**What share of S replaced by Se gives LiGaS2 (I-42d) the density we want?**

The question here is which share of S replaced by Se brings the density of LiGaS2 (I-42d) to 2.9 g/cm³, within 0.1 g/cm³. We answer it with rev-vdW-DF2 calculations in CP2K. The possible settings are 0, 25, 50, 75 and 100 %. Runs at other values are not an option.

To begin with, a run at 25 % gives 3.2 g/cm³. That lies above the target. To see which way to go, a second run is made at 0 %, and it gives 2.9 g/cm³. That is within the tolerance, so the search ends here after two runs.